The aim here is to find the biaxial strain in the (0001) plane at which the mean nearest-neighbour distance of MgZn4Se2S3 (R3m) equals 2.3475 Å to within 0.0010 Å. The calculations use PET-MAD-S 1.6+D3(BJ) as implemented in UPET 0.3.1. Calculations are available only at -2.4, -1.6, -0.8 and 0 %.

The first run, at 0 %, gives 2.3564 Å. It is known that stretching a crystal usually moves its atoms apart. Given a result that is too high, the search continued with -0.8 %, which gave 2.3504 Å.

Moving further in the same direction, to -1.6 %, gives 2.3445 Å. No available setting meets the tolerance. The results for -1.6 % and -0.8 %, which are neighbours, bracket the target of 2.3475 Å without reaching it. Of the two, -0.8 % comes closest at 2.3504 Å. Linear interpolation places the target at about -1.19 %.